Among 9 sheets that contain oxygen, one with an ionisation energy of 6.3 eV, within 0.1 eV, was sought. The ionisation energy was calculated for one candidate at a time with SIESTA 5.4.2 at the WC level.

From earlier calculations, the following values of mean nearest-neighbour distance are available for the candidates.

| candidate | mean nearest-neighbour distance (Å) |
|---|---|
| NiO2 | 1.8682 |
| MgO | 1.9988 |
| CdMoSeO6 | 1.8333 |
| MoO3 | 1.7745 |
| AlClO | 2.0224 |
| CrClO | 2.0815 |
| PbO | 2.3486 |
| PdSeO3 | 1.8328 |
| SnO | 2.2553 |

For sheets that contain oxygen, it was found earlier that the ionisation energy is mostly lower where the mean nearest-neighbour distance is larger. This trend is used in selecting candidates.

CdMoSeO6 was calculated first, yielding an ionisation energy of 8.3 eV.

Since the last result was too high, a candidate with a larger mean nearest-neighbour distance was taken. For CrClO (2.0815 Å), 5.6 eV was obtained.

Drawing a straight line through the previous two results pointed to a mean nearest-neighbour distance of about 2.0172 Å. Among those left, AlClO (2.0224 Å) was closest. Its result was 7.7 eV.

The search was ended without a match. From the results obtained so far and the rule by which the search was guided, the mean nearest-neighbour distance of the wanted crystal is expected to lie between 2.0224 Å and 2.0815 Å, but none of the untried candidates falls in that interval. The closest result was obtained for CrClO, with 5.6 eV.